For TiO2 (I4_1/amd), the question is which biaxial strain in the (001) plane gives a mean nearest-neighbour distance of 1.9268 Å, to within 0.0030 Å. It is answered with PBE calculations in the unnamed plane-wave code. The available settings are limited to -3, -1.5, 0, +1.5 and +3 %.

At 0 %, the first result is 1.9458 Å. -3 % is chosen next because the value is too high and stretching a crystal usually moves its atoms apart. It gives 1.9092 Å. The straight line through the two most recent runs meets the target at about -1.6 %. At -1.5 %, the nearest setting, the result is 1.9267 Å. That meets the target of 1.9268 Å within the tolerance, and the search stops after three runs.